**Finding the pressure at which Pb2SeS (P4/mmm) reaches a set band gap**

Sought is the pressure that brings the band gap of Pb2SeS (P4/mmm) to 0.411 eV, to within 0.010 eV, as calculated with HSEsol in VASP 6.6.1. The crystal structures were relaxed beforehand with another method, r2SCAN. Runs can be done only at 0, 1, 2, 3 and 4 GPa.

At 0 GPa, the first run gives 0.695 eV. Result of the first run: too high, at an extreme setting. That leaves the settings on one side only. Next: 1 GPa, which gives 0.621 eV. Next comes 4 GPa, the available setting nearest to 3.8 GPa, where a straight line through the last two runs reaches the target. It gives 0.412 eV. The run at 4 GPa gives 0.412 eV and so meets the target. The search needed three runs.

The table below collects every run from the steps above, in the order they were carried out.

```
pressure (GPa)	band gap (eV)
0	0.695
1	0.621
4	0.412
```